# Target Fermi velocity of CuAuSn2 (P-3m1): determination of the required strain along [0001] under uniaxial stress

For CuAuSn2 (P-3m1), the strain along [0001] under uniaxial stress giving a Fermi velocity of 11.697 ×10⁵ m/s within 0.002 ×10⁵ m/s is located with TPSS calculations in VASP. The crystal structures were relaxed with PBEsol before these calculations. Only -3.6, -2.4, -1.2 and 0 % are supported as settings for new runs.

A first run is made at 0 %, giving 11.523 ×10⁵ m/s. A result below the target was obtained at the very first setting, which lay at one end of the range. Only one direction was therefore left open, and -2.4 % was run next, giving 11.698 ×10⁵ m/s. This result lies within the tolerance of the target value, so no further runs were made.